Setting the minimum direct gap of SiO2 (P4_32_12) by thickness of a film with (001) faces

Calculations with LDA in GPAW were run to find the thickness of a film with (001) faces that brings the minimum direct gap of SiO2 (P4_32_12) to 3.850 eV, within 0.020 eV. Runs are restricted to 5.2, 8.6, 12 and 15.5 Å, and no intermediate settings can be computed.

Starting at 5.2 Å, the calculation yields 3.438 eV.

Because the opening run already used the outermost setting and came out too low, the search could move in one direction only. The next run used 12 Å, with the result 3.806 eV.

At 15.5 Å, beyond the last setting in the same direction, the result is 3.851 eV.

This lies within the tolerance, and the search ends here.

In the table that follows, each run is given in the order in which it was performed.

| thickness (Å) | minimum direct gap (eV) |
|---|---|
| 5.2 | 3.438 |
| 12 | 3.806 |
| 15.5 | 3.851 |